The lattice parameter a of CoNi4Si10 (I4/m) depends on the pressure. Runs with PBEsol in SIESTA 5.4.2 are used to find where it comes to 8.4312 Å, within 0.0070 Å. Runs can only be done at 0, 2.5, 5 and 10 GPa. Nothing in between is available.

At 0 GPa, the first calculation yields 8.4699 Å. So far the result is too high. It is known that pressure usually shortens the lattice parameters. This points to 5 GPa as the next setting, and it gives 8.3950 Å.

The linear estimate from the last two runs puts the target near 2.6 GPa. We run at 2.5 GPa, the closest setting, and obtain 8.4305 Å. This meets the tolerance, which ends the search after three runs.